# Finding the pressure that gives NiSi2 (fluorite) a chosen product of resistivity and mean free path

The question is which pressure gives NiSi2 (fluorite) a product of resistivity and mean free path of 12.46 ×10⁻¹⁶ Ω m², with a tolerance of 0.05 ×10⁻¹⁶ Ω m². Runs with PBE in VASP 6.6.1 settle it. The calculations cover only the settings 0, 4, 8 and 12 GPa.

We begin at 0 GPa and obtain 12.36 ×10⁻¹⁶ Ω m². An extreme setting starts the search, and its result falls short of the target. This leaves candidates on one side only. Among them, 4 GPa comes next and gives 12.62 ×10⁻¹⁶ Ω m². Between the neighbouring settings 0 GPa and 4 GPa the result passes the target of 12.46 ×10⁻¹⁶ Ω m², but neither of them lands within the tolerance. The nearest result belongs to 0 GPa and equals 12.36 ×10⁻¹⁶ Ω m². A straight line through both results meets the target at roughly 1.5 GPa.